Setting the volume per atom of AlGaAsN (P3m1) by varying the strain along [1-100] under uniaxial stress

The question is which strain along [1-100] under uniaxial stress gives AlGaAsN (P3m1) a volume per atom of 17.16 Å³, with a tolerance of 0.02 Å³. PET-OMat-S calculations in UPET 0.3.1 settle it. The choice is limited to 0, +1.5, +3 and +4.5 %, since calculations are possible at these settings and at no others.

The first run, at 0 %, gives 17.05 Å³.

It is known that stretching a crystal usually gives it more volume. Because the current value is too low, the next run used +3 % and obtained 17.29 Å³.

By a straight line through the last two runs, the target lies at about +1.4 %. Taking the nearest setting, +1.5 %, the result is 17.17 Å³.

That result is within the tolerance, and the search stops after three runs.